I looked for the share of Ni replaced by Pd at which the net spin moment per atom of FeNi3 (Cu3Au type) reaches 1.163 μB, within 0.004 μB, by calculating it with PBEsol in VASP. Only 0, 16.7, 66.7, 83.3 and 100 % can be used as settings.

I started at 66.7 %, which gives 1.135 μB.

The value is too low. Since one run alone does not indicate the direction, I tried 100 % next and obtained 1.075 μB.

The last step went in the wrong direction, so I moved to the other side, to 16.7 %. It gives 1.162 μB.

The value is within the tolerance, so the search was complete after three runs.